Among 16 crystals of space group P-43m, I looked for one with a shear modulus of 43.9 GPa to within 2.0 GPa. The calculations were done with PBEsol in GPAW 26.7.0, one candidate at a time. Earlier calculations give the formation energy for every candidate, as follows:

\begin{tabular}{lr}
\hline
candidate & formation energy (eV/atom) \\
\hline
Tl4SnS4 & -0.29 \\
Si5Sn3 & 0.13 \\
GeSn4C3 & 0.78 \\
AlIn3P4 & -0.31 \\
K4SnS4 & -0.98 \\
Zn3CdSe4 & -0.63 \\
Mg4Se3S & -1.26 \\
Lu3YPt4Sb4 & -1.19 \\
NbCu3S4 & -0.63 \\
K7NaS4 & -1.07 \\
Si3Ge4Sn & 0.06 \\
Mg3Ag2Se4 & -0.76 \\
Ba4GeBr4 & -1.56 \\
Cd4Se3S & -0.58 \\
AlGa3Sb4 & -0.13 \\
Al4AsP3 & -0.54 \\
\hline
\end{tabular}

Among crystals of space group P-43m, a higher formation energy has mostly gone with a higher shear modulus in earlier results. That helped decide which candidate to try.

The first candidate was GeSn4C3, with a shear modulus of 54.8 GPa. That is too high, so the next candidate has a lower formation energy: Si5Sn3, with 0.13 eV/atom. It gave 42.0 GPa. Since that is close enough to 43.9 GPa, this crystal is the one the search was meant to find, and the search ends after two runs.